### Selection of films that contain oxygen by electron affinity

This entry searches 8 films that contain oxygen for an electron affinity of 6.57 eV, allowing a deviation of 0.10 eV. Each candidate is calculated separately with MS2 in GPAW. Before these calculations, the structures were relaxed with a different method, PBE. Earlier calculations provide the band gap for every candidate. These values are given in the following table.

| candidate | crystal structure | film | band gap (eV) |
|---|---|---|---|
| MgO(0001) | – | 11 Å, Mg at the surface | 3.6 |
| Al2O3(11-20) | R-3 | 9.7 Å | 4.0 |
| SiCO4(010) | – | 8 Å, O at the surface | 6.2 |
| Mg3Zn2O5(0001) | – | 11 Å, Zn at the surface | 2.1 |
| GeO2(001) | P4_2/mnm | 7.3 Å | 0.7 |
| TiGe2O6(001) | C2 | 5.9 Å | 3.2 |
| Si2TeC2O7(010) | – | 8 Å, Te at the surface | 1.9 |
| GaPO4(100) | I-4 | 7.5 Å | 3.3 |

The choice follows a trend seen in earlier results for films that contain oxygen, in which a larger band gap mostly goes with a smaller electron affinity.

Starting with Al2O3(11-20), one obtains an electron affinity of 3.48 eV. This is too low, so a crystal with a smaller band gap is taken next: GeO2(001), whose band gap is 0.7 eV. It gives 6.61 eV. Since this result is within the tolerance, the crystal in question is the one looked for.